The question is which of 11 films that contain gallium has an ionisation energy of 4.69 eV, to within 0.07 eV. Candidates are calculated one after the other with LDA in VASP.

The table below lists the band gap for each candidate. These values come from earlier calculations.

| candidate | crystal structure | film | band gap (eV) |
|---|---|---|---|
| GaAs(10-10) | wurtzite | 3.4 Å | 1.740 |
| Ga2GeTe(11-20) | R3m | 4.2 Å | 1.040 |
| GaAuTe2(11-20) | P3m1 | 8.8 Å | 0.750 |
| GaIn2P3(100) | Imm2 | 8.0 Å | 1.157 |
| ScGaN2(11-20) | R-3m | 6.2 Å | 1.078 |
| Ga2S3(100) | Imm2 | 3.6 Å | 2.603 |
| AlGa2Sb3(11-20) | P3m1 | 4.3 Å | 1.058 |
| Ga3Sb2As(100) | I-4m2 | 8.4 Å | 0.390 |
| AlGaInN3(001) | P2_1 | 14.6 Å | 1.710 |
| GaAlAs2(11-20) | R3m | 6.0 Å | 0.177 |
| GaPO4(110) | C222_1 | 14.5 Å | 4.186 |

The choice among candidates rests on a trend seen earlier for films that contain gallium. There, a higher ionisation energy mostly accompanies a larger band gap. First, Ga2S3(100) is examined. Its ionisation energy is 6.39 eV. Too high a value calls for a smaller band gap. The candidate Ga2GeTe(11-20), with 1.040 eV, is calculated next and gives 5.18 eV. A straight line through the last two results puts the target at a band gap of about 0.407 eV. Of the remaining candidates, Ga3Sb2As(100) comes nearest, with 0.390 eV. It gives 4.74 eV. With this result the sought crystal is found. The search is complete.